### Finding a wanted minimum direct gap among crystals of space group P2_1/c

Which of 12 crystals of space group P2_1/c has a minimum direct gap of 0.449 eV, to within 0.090 eV? We calculate the minimum direct gap one candidate at a time with PBEsol in CP2K. Here are the mean nearest-neighbour distances of the candidates, from calculations done before.

| candidate | mean nearest-neighbour distance (Å) |
|---|---|
| SrBiO3 | 2.26 |
| GeSnO4 | 1.94 |
| KSb | 3.22 |
| CsSb | 3.36 |
| YTaO4 | 2.00 |
| Ca2GeO4 | 1.93 |
| TiGeO4 | 1.92 |
| HfSnO4 | 2.07 |
| WO3 | 1.79 |
| CaMgTe4 | 2.88 |
| LaCuS2 | 2.45 |
| CaBiO3 | 2.21 |

Earlier results for crystals of space group P2_1/c show that those with a larger mean nearest-neighbour distance mostly have a smaller minimum direct gap. This guides the choice of candidates.

For WO3, the first candidate, the minimum direct gap is 1.449 eV.

This is too high, so we go to a crystal with a larger mean nearest-neighbour distance: SrBiO3, whose mean nearest-neighbour distance is 2.26 Å. It gives 0.859 eV.

Linear estimation from the last two results points to a mean nearest-neighbour distance of about 2.59 Å. Next is LaCuS2, closest at 2.45 Å, giving 1.028 eV.

With LaCuS2, we moved away from the target, which the rule of thumb did not predict. The mean nearest-neighbour distance alone does not decide the outcome. The search continues. Since the value is too high, we move to CaMgTe4, which has a larger mean nearest-neighbour distance (2.88 Å). The result is 1.294 eV.

The rule of thumb fails for CaMgTe4, whose result lies further from the target. So the mean nearest-neighbour distance is only part of the story, and we go on. Since the value is too high, we move to CsSb, which has a larger mean nearest-neighbour distance (3.36 Å). The result is 0.525 eV.

This crystal meets the target of 0.449 eV, so the search stops after five runs.